**The work function of BaZn2 (Imma) as a function of the thickness of a film with (001) faces**

For BaZn2 (Imma), the goal is a work function of 2.71 eV within 0.01 eV, and PBE calculations in Quantum ESPRESSO are used to find the thickness of a film with (001) faces that achieves it. Only the settings 4.1, 6.1, 8.2 and 10.2 Å were available for the calculations, and any answer must be drawn from them.

At 6.1 Å, the initial run gives 2.44 eV. This is too low, and a single run does not show which way to go, so a second run is made at 4.1 Å. It gives 2.34 eV. Reversing direction after the last step moved away from the target, a run at 8.2 Å gives 2.71 eV. That is close enough to the target of 2.71 eV, and the search is complete after three runs.